### How to set the pressure so that ScAlGa2O6 (Cm) reaches a chosen mean nearest-neighbour distance

At what pressure does ScAlGa2O6 (Cm) reach a mean nearest-neighbour distance of 1.8923 Å, to within 0.0010 Å? Calculations with SevenNet-0+D3(BJ) in SevenNet can settle this. Only the following settings are available for the runs: 0, 2.5, 5 and 10 GPa.

The first run, at 0 GPa, gives 1.9019 Å. The value so far is too high. Since pressure usually brings the atoms closer together, the next setting to try is 2.5 GPa, and that gives 1.8972 Å. Drawing a straight line through the last two points puts the target near 5.1 GPa. The closest setting I can use is 5 GPa, and it gives 1.8917 Å. That is within the tolerance, so the search stops here.